# Tuning the volume per atom of Cd2PbSe2S (P-3m1) by biaxial strain in the (0001) plane

The question is at which biaxial strain in the (0001) plane the volume per atom of Cd2PbSe2S (P-3m1) reaches 25.16 Å³, within 0.05 Å³. I answer it with PBE calculations in the unnamed code. Only the following settings can be run: 0, +1.2, +2.4 and +3.6 %.

At +1.2 % the result is 24.88 Å³. Status: the value is too low. From physics, stretching a crystal usually gives it more volume. I therefore ran +2.4 % next, which returned 25.18 Å³. The result is within tolerance of the target, so no further runs are needed. Total: two runs.